## Finding the biaxial strain in the (001) plane that gives Ni2BrCl3 (C2/m) a chosen effective hole mass

The effective hole mass of Ni2BrCl3 (C2/m) is to reach 1.16 mₑ within 0.01 mₑ. The biaxial strain in the (001) plane needed is found by calculations with rev-vdW-DF2 in VASP. Runs are possible only at 0, +1, +2 and +3 %.

Starting at 0 %, the result is 1.07 mₑ. The first run used the extreme setting, and its value was too low, so only settings on one side remain. Next is +1 %, giving 1.09 mₑ.

Right direction, not far enough. Next +3 %: 1.16 mₑ. The search is complete after three runs, as this result lies within tolerance.